At what share of Te replaced by S does the lattice parameter a of GeSnSb4Te8 (Cm) equal 27.791 Å to within 0.010 Å? This is determined by rev-vdW-DF2 calculations in VASP. Only the settings 0, 37.5, 50, 75 and 100 % can be computed.

Run 1: at 100 %, result 25.471 Å. With 50 %, the next run gives 27.595 Å. This setting was chosen because the first run, made at the outermost available setting, gave a value below the target, which leaves settings on one side only. The change was in the correct direction but too small. Continuing to 37.5 % gives 27.751 Å. The last step moved in the right direction but not far enough, so the next run is at 0 %, further on. It gives 27.785 Å. The result lies within the tolerance, so the search ends here.

The table gives every run in order of execution.

| share replaced (%) | a (Å) |
|---|---|
| 100 | 25.471 |
| 50 | 27.595 |
| 37.5 | 27.751 |
| 0 | 27.785 |